The aim of this part of the work was to locate the biaxial strain in the (001) plane for which the volume per atom of WO3 (ReO3 type) equals 14.003 Å³ within a tolerance of 0.030 Å³. The calculations were carried out with PBEsol in GPAW 26.7.0. Since runs are possible only at -1, -0.5, 0, +0.5 and +1 %, the answer is restricted to these values.

The first calculation, at 0 %, gives 13.731 Å³. It is known that stretching a crystal usually gives it more volume. As the current result was too low, this pointed to +0.5 % as the next setting, and the run there gave 13.858 Å³. The straight line defined by the last two results crosses the target at approximately +1.07 %, so the next run was made at +1 %, the nearest available setting. It yields 13.987 Å³. This is close enough to the target of 14.003 Å³ to fall within the tolerance, which ended the search.

A complete record of the runs discussed above is given in the table that follows, in the order of their execution.

| strain (%) | volume per atom (Å³) |
|---|---|
| 0 | 13.731 |
| 0.5 | 13.858 |
| 1 | 13.987 |